The task is to pick from 10 films that contain gallium one whose minimum direct gap is 0.701 eV, to within 0.060 eV. I run PBEsol calculations in VASP for one candidate after another. Here is the mean nearest-neighbour distance of each candidate as known from earlier calculations.

| candidate | crystal structure | film | mean nearest-neighbour distance (Å) |
|---|---|---|---|
| Ga2AsN(11-20) | R3m | 5.4 Å | 2.041 |
| Ga3As2P(11-20) | P3m1 | 7.9 Å | 2.384 |
| Al3GaBiAs3(11-20) | R3m | 10.3 Å | 2.483 |
| Ga3SbAs2(010) | Imm2 | 18.6 Å | 2.482 |
| AlGa2N3(10-10) | – | 8 Å, Al at the surface | 1.851 |
| Sc2Al3Ga5N10(11-20) | – | 8 Å, Sc at the surface | 1.900 |
| Sc2AlGaN4(11-20) | P3m1 | 8.3 Å | 1.936 |
| Ga3InSbAs3(010) | Cm | 10.4 Å | 2.493 |
| AlGa2In2P5(010) | Imm2 | 7.9 Å | 2.381 |
| GaInS3(10-10) | R32 | 3.7 Å | 2.359 |

In earlier results for films that contain gallium, the minimum direct gap is mostly smaller when the mean nearest-neighbour distance is larger. This tells me which candidate to try.

For Ga3As2P(11-20), my first candidate, I obtain 1.439 eV.

The result is above the target. Next I try Ga3InSbAs3(010), whose mean nearest-neighbour distance is larger (2.493 Å), and obtain 0.684 eV.

With this I have found the crystal for the target of 0.701 eV after two runs.